This section determines the biaxial strain in the (0001) plane that brings the density of Hg2SeS (P3m1) to 7.40 g/cm³ within 0.02 g/cm³. The calculations use PBE in Quantum ESPRESSO 7.5. We can run the calculation only at -3, -2, -1 and 0 %.

At 0 %, the starting point, the calculation yields 7.37 g/cm³.

The value so far is too low. Since stretching a crystal usually lowers its density, the next run moves to -2 %, which gives 7.54 g/cm³.

The target lies between the results at -2 % and at 0 %, so we run next at -1 %, between the two. It gives 7.46 g/cm³.

Both -1 % and 0 %, two adjacent settings, miss the tolerance, although their results enclose the target 7.40 g/cm³. The best available choice is 0 %, with 7.37 g/cm³. Linear interpolation between the two results gives about -0.3 % as the point where the target lies.

For reference, the next table gathers all of these runs in the sequence in which they were performed.

```
strain (%)  density (g/cm³)
0                      7.37
-2                     7.54
-1                     7.46
```